Our question is simple to state: what strain along [010] under uniaxial stress brings the volume per atom of WMoAsP (Pmm2) to 15.523 Å³, to within 0.006 Å³? Calculations with PET-OMat-S in UPET will tell us. Runs are available at 0, +1.5, +3 and +4.5 % and at no other settings.

Starting at 0 %, the calculation returns 15.447 Å³. The result is too low, and stretching a crystal usually gives it more volume. Following that, we choose +3 % for the next run and obtain 15.519 Å³. This lies within the tolerance, so we are done.